We seek the pressure at which SrSnS3 (R3m) has a minimum direct gap of 0.63 eV (tolerance 0.01 eV). The minimum direct gap is calculated with PBE, using CP2K 2026.2. We may carry out runs at 0, 1, 2 and 3 GPa and at no intermediate or additional settings.

At 0 GPa the result is 0.56 eV. Since the first run was already at an end of the range and came out too low, all remaining settings lie on one side. 2 GPa is next and gives 0.65 eV. With the target between the values at 0 GPa and 2 GPa, we take 1 GPa and find 0.60 eV. No setting meets the tolerance. The neighbouring settings 1 GPa and 2 GPa give results either side of the target of 0.63 eV, but neither lies close enough. The nearer is 2 GPa, with 0.65 eV, and a straight line between the two results reaches 0.63 eV at about 1.6 GPa.